**Biaxial strain in the (010) plane and the strain normal to the plane of WMo3Se8 (Pmm2)**

rev-vdW-DF2 calculations in VASP 6.6.1 locate the biaxial strain in the (010) plane that gives WMo3Se8 (Pmm2) a strain normal to the plane of 0.34 %, within 0.07 %. The setup permits calculations at -1.5, -0.75, +0.75 and +1.5 % and at no other settings.

A first calculation at +0.75 % returns -0.35 %. The current result is too low, and a crystal that is stretched in a plane usually gets thinner across it. The search therefore tries -0.75 % next and obtains 0.36 %. This is close enough to 0.34 % to meet the tolerance, so no further runs follow. Interpolating the results gives about -0.708 % for exactly 0.34 %.